The volume per atom of InGaZnO4 (R3m) is to be brought to 11.28 Å³, within 0.03 Å³. The required pressure is found by runs with r2SCAN+D3(BJ)-ATM, done in the unnamed code. Available settings: 0, 2.5, 5 and 10 GPa. No other settings can be run.

The search is started at 10 GPa. The result is 11.03 Å³.
The present value is too low. The side to search is set by a known relation: pressure lowers the volume per atom. Accordingly 5 GPa is used. It yields 11.29 Å³.
The target of 11.28 Å³ is therefore reached within the tolerance. The search stops here.
The exact target, 11.28 Å³, is expected at about 5.19 GPa by interpolation between the runs.